### Adjusting biaxial strain in the (100) plane to set the density of AlGaIn2O6 (Cm)

Objective: find the biaxial strain in the (100) plane at which the density of AlGaIn2O6 (Cm) reaches 6.237 g/cm³ within 0.010 g/cm³. Each run is an r2SCAN calculation in VASP 6.6.1. Runs are available only at the following settings: -3.6, -2.4, -1.2 and 0 %.

First run: setting −1.2 %, result 6.101 g/cm³. As stretching a crystal usually lowers its density, a value that is too low indicates on which side to continue. The next run uses −3.6 % and yields 6.237 g/cm³. This value lies within the tolerance around the target of 6.237 g/cm³, so the search stops here.